Calculations with PBEsol, performed in VASP, were used to establish at which pressure the lattice parameter c of Si11Ge3 (Imm2) came to 37.93 Å within a tolerance of 0.04 Å. The calculations were restricted to 0, 1.5, 3 and 6 GPa, and no other settings were available.

A first calculation was carried out at 0 GPa and gave 38.31 Å. The current value was too high, and because pressure usually shortens the lattice parameters, the search turned to the side this implied. At 3 GPa the result was 37.90 Å.

As this was within the tolerance, the search stopped at that point. Interpolating between the runs, the setting for precisely 37.93 Å was estimated at about 2.78 GPa.